# Locating the shear strain between [100] and [001] at which MnW (Cmmm) reached the desired Fermi velocity

The question was at which shear strain between [100] and [001] the Fermi velocity of MnW (Cmmm) would reach 4.533 ×10⁵ m/s, within 0.004 ×10⁵ m/s. Calculations with PBE in FLEUR MaX-R8.1 were used to answer it. Only the settings 0, +1.12, +2.25 and +3.38 % were open to calculation.

A first run was made at 0 %. It gave 4.555 ×10⁵ m/s.

The first run used the extreme setting at one end of the available range, and its value was already too high. Only settings on one side of it could therefore bring the value down, and the next run used +1.12 %, which gave 4.535 ×10⁵ m/s.

This lay within the tolerance of the target, and the search ended there after two runs.